Among 10 crystals that contain molybdenum, one is sought whose shear modulus is 137.4 GPa within 4.0 GPa. Calculations with PET-OMat-S in UPET are run on one candidate after another.

From earlier calculations, we already know the formation energy of every candidate. The table lists them.

```
candidate           formation energy (eV/atom)
NbCrMo2C2 (P3m1)                         -0.19
TaNb3Mo2 (P-3m1)                         -0.05
Ti2Fe8WMo (P3m1)                         -0.14
TaNbMo2P4 (Imm2)                         -0.79
MnMo3 (R-3m)                              0.10
V3Al2Mo3 (Pmm2)                          -0.14
Zr3V2MoSi3 (Amm2)                        -0.67
TiNbMo2 (C2/m)                           -0.06
TaMoSi3Ge (P4mm)                         -0.35
Ga2FeMoGe2 (P-4m2)                       -0.02
```

For crystals that contain molybdenum, the formation energy and the shear modulus have mostly moved in opposite directions in earlier results. So we pick candidates with that in mind.

Candidate one is NbCrMo2C2, which gives 112.8 GPa. Since the result is too low, we turn to TaMoSi3Ge, which has a lower formation energy (-0.35 eV/atom). It gives 135.9 GPa. That fits the target of 137.4 GPa. The crystal is found after two runs.